Determination of the biaxial strain in the (0001) plane that yields a prescribed volume per atom in TaNbN2 (P-6)

The aim is a volume per atom of 12.04 Å³ for TaNbN2 (P-6), with a tolerance of 0.05 Å³. The required biaxial strain in the (0001) plane is located by a series of PET-MAD-S 1.6 calculations in UPET. The settings considered here are restricted to -3, -1.5, 0, +1.5 and +3 %.

The search is begun at 0 %, where 11.51 Å³ is found. It is known that stretching a crystal usually gives it more volume. With the current value too low, the calculation was therefore repeated at +3 %, which yielded 12.07 Å³.

The target is thus reached within the tolerance, and the search was completed after two runs. By interpolation between the runs, the target of exactly 12.04 Å³ is placed at about +2.84 %.